The aim was to find the pressure at which the volume per atom of H6C14SN2OF2 (P-1) reached 9.3 Å³, within 0.1 Å³. Each run was an r2SCAN+D3(BJ) calculation in the unnamed code. The calculations could be set up only at the following settings: 0, 1, 2, 3 and 4 GPa.

The starting point was 0 GPa, where the value came out as 11.0 Å³. At this point the result was too high. It is known that pressure lowers the volume per atom, so the search moved to 1 GPa. This gave 10.3 Å³. A linear estimate from the last two runs put the target at about 2.4 GPa, so the next run was at 2 GPa, the closest setting available. It gave 9.9 Å³. The last step went the right way but not far enough, so the next run was at 4 GPa, further on. It gave 9.3 Å³. The result matched the target of 9.3 Å³ within the tolerance, and no further runs were made.